### Search among crystals of three elements for a crystal with a set effective electron mass

Among 11 crystals of three elements, a crystal with an effective electron mass of 0.48 mₑ, within 0.03 mₑ, is sought. Candidates are calculated one after the other with PBE in CP2K 2026.2.

Earlier calculations provide the minimum direct gap of every candidate, as shown below.

```
candidate  structure  minimum direct gap (eV)
Y3GaO6            R3                     4.11
AlGa4As5       I-4m2                     0.36
TaNbO5          Pmm2                     2.59
YAlN2            R3m                     2.45
Zn5CdO6        P-4m2                     0.34
LaTaO4          C2/c                     4.34
KTlCl2         P-3m1                     3.67
ScAlBi2          R3m                     0.50
ScSbTe3           Cc                     0.76
Zr3HfO8        P-4m2                     4.08
Ga2SiO5         Pnnm                     3.15
```

In choosing candidates, use is made of earlier results for crystals of three elements, in which a larger effective electron mass was mostly found where the minimum direct gap was larger.

1. A first calculation was made for ScAlBi2, giving 0.05 mₑ.
2. The value is too low. The search moves to a larger minimum direct gap. For YAlN2, with 2.45 eV, the result is 0.24 mₑ.
3. Since the result was too low, KTlCl2 was chosen next for its larger minimum direct gap of 3.67 eV. A value of 0.47 mₑ was obtained.

Since this crystal meets the target, it is taken as the result of the search, which required three runs.